My aim was to find the pressure for which the mean nearest-neighbour distance of YScGaAu (P-43m) comes to 2.934 Å with an accuracy of 0.003 Å. I did this with PBEsol in VASP. I could only run the calculations at 0, 1.5, 3 and 6 GPa.

The first calculation was at 0 GPa, and the result was 2.951 Å.

The value so far was too high. Since pressure usually brings the atoms closer together, I moved to 1.5 GPa, which gave 2.934 Å.

Since this lies within the tolerance, I took it as the final result and stopped.